# Search among crystals of space group Imm2 for a set formation energy

The aim is to find which of 11 crystals of space group Imm2 has a formation energy of -1.65 eV/atom, to within 0.06 eV/atom. The formation energy is calculated for one candidate at a time with r2SCAN in the unnamed code. For each candidate, the mean atomic mass is known in advance:

| candidate | mean atomic mass (u) |
|---|---|
| In3As2P | 87.55 |
| In3Sb2As | 110.48 |
| Cd5Hg2Te6Se | 129.13 |
| Ga5As2P3 | 59.14 |
| Cd3TeSeS | 95.98 |
| TbYAl8 | 46.37 |
| MgZnAl2Ga2O8 | 29.36 |
| Ga3AsP2 | 57.67 |
| HfTi2CN2 | 52.37 |
| AlGaInSb3 | 96.13 |
| ZnCd2Se3 | 87.85 |

The choice is guided by earlier results for crystals of space group Imm2: in these, the formation energy is mostly higher where the mean atomic mass is higher. The first candidate is In3As2P, with a formation energy of -0.38 eV/atom. The value is above the target. The next candidate has a lower mean atomic mass: MgZnAl2Ga2O8, at 29.36 u, which gives -2.63 eV/atom. The last two results, joined by a straight line, reach the target at a mean atomic mass of approximately 54.70 u. The next candidate is therefore HfTi2CN2 (52.37 u), giving -1.66 eV/atom. This is the crystal being sought, so the search ends here.